### Matching a target density within crystals of space group P3m1 that contain nitrogen

Which of 11 crystals of space group P3m1 that contain nitrogen has a density of 4.75 g/cm³ within 0.30 g/cm³? The density is calculated with MACE-MPA-0 in MACE, one candidate at a time.

For all candidates, the mean atomic mass is known beforehand and listed below.

| candidate | mean atomic mass (u) |
|---|---|
| Al2GaN3 | 27.6 |
| AlSbAsN | 59.4 |
| TaV4CN4 | 45.3 |
| HfW5CN5 | 98.3 |
| TaNbCN | 75.0 |
| Al3Ga2InN6 | 34.9 |
| In2AsN | 79.6 |
| TiNbVN3 | 39.0 |
| YAl2BN4 | 26.2 |
| VWCN | 65.2 |
| HgSiPN | 68.4 |

Among crystals of space group P3m1 that contain nitrogen, a higher mean atomic mass has mostly gone with a higher density in earlier results. The choice is guided by this.

The search begins with YAl2BN4, with a density of 3.79 g/cm³.

Being too low, the result calls for a higher mean atomic mass. Al3Ga2InN6, with 34.9 u, gives 4.91 g/cm³.

It is thus the crystal sought, identified after two runs.